### Searching crystals of two elements for a target density

The target is a density of 5.9 g/cm³, with a tolerance of 0.3 g/cm³. We compute candidates from 10 crystals of two elements one after the other, using rVV10 in the unnamed code. We start from the mean atomic mass, which is known for all candidates:

```
candidate         mean atomic mass (u)
PbSe (P4/nmm)                   143.09
H8C13 (P-1)                       7.82
InS (R-3m)                       73.44
GeS (Ibam)                       52.34
ZrSe2 (R-3m)                     83.06
SnS (Pnma)                       75.38
Bi2Se (P-3m1)                   165.64
Bi3As (Cm)                      175.47
CO2 (P4_2/mnm)                   14.67
NiO2 (CdI2 type)                 30.23
```

For crystals of two elements, earlier results link a higher mean atomic mass with a higher density in most cases. The next choice relies on this. For Bi3As, the first candidate, we obtain a density of 8.8 g/cm³. This is too high, so we take a crystal with a lower mean atomic mass next: ZrSe2, whose mean atomic mass is 83.06 u. It gives 5.2 g/cm³. This is too low, so we take a crystal with a higher mean atomic mass next: PbSe, whose mean atomic mass is 143.09 u. It gives 8.0 g/cm³. After three runs, we stop the search. Judging from the results and the rule that guides the search, the wanted crystal has a mean atomic mass between 83.06 u and 143.09 u. No remaining candidate has a mean atomic mass in this interval. Of the computed crystals, ZrSe2 comes closest, with 5.2 g/cm³.